To find where the uniaxial stress of Al2GaInN4 (Cm) comes to 5.6 GPa, within 0.6 GPa, we vary the strain along [010] under uniaxial stress and calculate each setting with PBEsol in VASP 6.6.1. Only the settings -2.4, -1.2, +1.2 and +2.4 % are available for calculation.

The first run, at -1.2 %, gives -3.1 GPa.

The value so far is too low. Since more stretching needs more tensile stress, the next run moves to +1.2 %, which gives 3.0 GPa.

A linear estimate from the last two results points to about +2.2 %. We run the closest setting, +2.4 %, and get 5.8 GPa.

This one is within the tolerance, and the search finishes.

Every run mentioned so far appears in the table below, listed in the order it took place.

| strain (%) | uniaxial stress (GPa) |
|---|---|
| -1.2 | -3.1 |
| 1.2 | 3.0 |
| 2.4 | 5.8 |